# Finding the biaxial strain in the (001) plane that gives CdTe (zinc blende) a chosen density

At which biaxial strain in the (001) plane does the density of CdTe (zinc blende) equal 5.76 g/cm³, within 0.01 g/cm³? Calculations with r2SCAN in GPAW settle it. Only -1.5, -0.75, 0, +0.75 and +1.5 % can be used. Other settings are not available for runs.

The opening run uses +0.75 %. It yields 5.67 g/cm³. The value so far is too low. It is known that stretching a crystal usually lowers its density. The next setting is therefore -0.75 %. It gives 5.73 g/cm³.

A linear estimate from the last two runs points to about -1.50 %. The closest setting that can be used is -1.5 %. The result there is 5.76 g/cm³. This run at -1.5 % gives 5.76 g/cm³. That is close enough to 5.76 g/cm³. The search ends here.